For SiGe2SnO8 (Immm), I searched for the biaxial strain in the (010) plane that sets its density to 6.200 g/cm³, within 0.010 g/cm³, using PBEsol in VASP. The settings available to me were limited to -2.4, -1.6, -0.8 and 0 %.

The first calculation, at 0 %, comes out at 5.967 g/cm³. So far the value was too low. It is well established that stretching a crystal usually lowers its density, so the next setting to try was −0.8 %, and it gave 6.045 g/cm³. By a straight line through the last two points, the target should lie around −2.39 %. At −2.4 %, the nearest setting, the result is 6.204 g/cm³. That result lies within the tolerance, so three runs were all it took.